At what pressure does the mean nearest-neighbour distance of TiAu (CsCl type) come to 2.7934 Å, to within 0.0020 Å? I looked for it with r2SCAN, run in VASP 6.6.1. At the moment the only settings I can compute are 0, 2.5, 5 and 7.5 GPa.

The first run, at 0 GPa, gives 2.8221 Å.

The current value is too high. The relevant fact here is that pressure usually brings the atoms closer together. Following it, the next setting is 5 GPa. That run gives 2.7926 Å.

That is close enough to the target of 2.7934 Å, and I stopped there.